The biaxial strain in the (100) plane at which ZrTiCu2 (Amm2) reaches the wanted strain normal to the plane

We looked for the biaxial strain in the (100) plane that brings the strain normal to the plane of ZrTiCu2 (Amm2) to 1.1 %, with a tolerance of 0.2 %, using PBEsol in GPAW. Only the settings -1.6, -0.8, +0.8 and +1.6 % were possible for the runs.

The run at +1.6 % comes out at -1.7 %. Since a crystal that is stretched in a plane usually gets thinner across it and our value was too low, it made sense to try +0.8 % next. That run gave -0.8 %.

From a straight line through the last two runs we expect the target at about -0.89 %. The nearest setting is -0.8 %, giving 0.8 %. We moved in the right direction, just not far enough. Going on to -1.6 % gives 1.7 %. The target of 1.1 % lies between the results for -1.6 % and -0.8 %, which are neighbouring settings, but neither result is within the tolerance. The closest one is -0.8 % with 0.8 %. A straight line between the two results would reach the target at about -1.07 %.

The table that follows gives each of these runs in the order they were performed.

\begin{tabular}{lr}
\hline
strain (\%) & normal strain (\%) \\
\hline
1.6 & -1.7 \\
0.8 & -0.8 \\
-0.8 & 0.8 \\
-1.6 & 1.7 \\
\hline
\end{tabular}